The task is to locate the share of Si replaced by Sn for which the density of TiSi3O8 (P3m1) equals 1.948 g/cm³, with a tolerance of 0.040 g/cm³. All runs use r2SCAN in the unnamed code. Because the runs were restricted to 0, 33.3, 66.7 and 100 %, intermediate settings are not considered here.

A first calculation is made at 100 % and gives 2.673 g/cm³. Because the opening run at the extreme end of the range already produced a value above the target, the search could move in one direction only. At 66.7 % the result was 2.522 g/cm³. Since the last step did not go far enough, the setting is moved further in the same direction, to 33.3 %, where the result is 2.277 g/cm³. Further along in the same direction, at 0 %, the calculation gives 1.939 g/cm³, as the previous step was too short. In total four runs were needed, as this result falls within the tolerance.